Which of 11 crystals of two elements has a maximum zone-centre phonon frequency without LO shift of 322.62 cm⁻¹, within 10.00 cm⁻¹? To find out, we calculate the maximum zone-centre phonon frequency without LO shift with PW91 in Quantum ESPRESSO, one candidate at a time.

Before starting, it helps to look at the mean nearest-neighbour distance of the candidates, which earlier calculations have already provided.

\begin{tabular}{lrr}
\hline
candidate & structure & mean nearest-neighbour distance (Å) \\
\hline
ScRu & CsCl type & 2.78 \\
YAs & rock salt & 2.91 \\
ScN & rock salt & 2.25 \\
TiAl & P4/mmm & 2.82 \\
CaCd & CsCl type & 3.32 \\
LiAg & CsCl type & 2.75 \\
WSi2 & I4/mmm & 2.61 \\
TiO2 & P4\_2/mnm & 1.96 \\
ZnO & rock salt & 2.16 \\
CdSe & wurtzite & 2.68 \\
ScAg & CsCl type & 2.97 \\
\hline
\end{tabular}

Our choice was guided by earlier results for crystals of two elements, which show that those with a larger mean nearest-neighbour distance mostly have a lower maximum zone-centre phonon frequency without LO shift. The calculation for WSi2, the first candidate, gives 430.43 cm⁻¹. This is too high, so we next take a crystal with a larger mean nearest-neighbour distance: YAs, whose mean nearest-neighbour distance is 2.91 Å. It gives 177.81 cm⁻¹. The last two results define a straight line, which meets the target at a mean nearest-neighbour distance of about 2.74 Å. Of the remaining candidates, LiAg with 2.75 Å is nearest to this, and it gives 328.42 cm⁻¹. So this is the crystal that was sought, and the search ends at this point.